We seek, among 15 crystals of three elements, a crystal whose refractive index equals 2.43 to within 0.06. Each candidate is computed in turn with PBEsol in VASP. Previously calculated values of the minimum direct gap for all candidates are collected in the table that follows.

| candidate | minimum direct gap (eV) |
|---|---|
| Lu2SO2 (P-3m1) | 3.0 |
| BaSrF4 (R-3m) | 6.8 |
| Cs2PtF6 (P-3m1) | 2.6 |
| SrTiO3 (R3m) | 2.3 |
| MgHF (half-Heusler) | 4.1 |
| CaTa2O6 (P-31m) | 4.2 |
| Al4AsP3 (R3m) | 2.1 |
| KNbO3 (P4mm) | 2.4 |
| MgHfO3 (R32) | 4.7 |
| Al3InP4 (P-43m) | 1.6 |
| LiTaO3 (cubic perovskite) | 3.1 |
| NaYO2 (P6_3/mmc) | 1.9 |
| Sc2InN3 (Immm) | 1.6 |
| NaReO4 (I4_1/amd) | 3.9 |
| Zn3Se2S (P3m1) | 1.3 |

Earlier results for crystals of three elements indicate that those with a larger minimum direct gap mostly have a lower refractive index, which is used to guide the search. The first candidate, Al4AsP3, gives a refractive index of 2.93. A larger minimum direct gap is needed, and NaReO4 (3.9 eV) is calculated next, returning 1.59. The linear estimate for minimum direct gap is about 2.8 eV. Of the remaining candidates, Cs2PtF6 (2.6 eV) is nearest and returns 1.61. Since the value is too low, SrTiO3 is tried next, having a smaller minimum direct gap of 2.3 eV. It yields 2.50. Since the value is too high, KNbO3 is tried next, having a larger minimum direct gap of 2.4 eV. It yields 2.41. The result matches the target of 2.43, so this crystal is the one sought.